# Setting the minimum direct gap of Ba2LaNbO6 (C2/m) by biaxial strain in the (010) plane

This memo records a search for the biaxial strain in the (010) plane at which Ba2LaNbO6 (C2/m) has a minimum direct gap of 3.20 eV, within 0.01 eV, using AM05 in SIESTA. Structural relaxation was done separately, with r2SCAN, prior to these calculations. The set of permitted settings is -1.5, -0.75, 0, +0.75 and +1.5 %. Runs outside this set are not possible.

Run 1 at 0 %: 3.16 eV. Since the result falls short of the target and a single point gives no direction, a probe at -1.5 % follows. It returns 3.20 eV. The target of 3.20 eV is met within tolerance, and the search stops here.